We have 10 crystals that contain arsenic and want the one whose maximum zone-centre phonon frequency without LO shift is 215 cm⁻¹, give or take 20 cm⁻¹. Each candidate is calculated separately with PET-MAD-S 1.6 in UPET. Here are the candidates with their mean atomic mass, which is known beforehand.

```
candidate    structure  mean atomic mass (u)
B8Sb3As2P3        P3m1                    43
AlB5As2P4         P3m1                    30
KSn2As2           R-3m                    85
Mg6As3P           R-3m                    40
ZnGeAsP            R3m                    61
Ga8Sb3As2P3       P3m1                    73
LuCdCuAs2         P3m1                   100
Al6GaAs7           R3m                    54
TlAuAs2         P4/mmm                   138
Al8Sb3As2P3       P3m1                    51
```

What helps in picking candidates is that, for crystals that contain arsenic, earlier results mostly pair a higher mean atomic mass with a lower maximum zone-centre phonon frequency without LO shift.

1. I started with AlB5As2P4, which gives 825 cm⁻¹.
2. To bring the value down, the next candidate needs a higher mean atomic mass. That is LuCdCuAs2, with 100 u, which gives 214 cm⁻¹.

So this crystal is the one, found after two runs.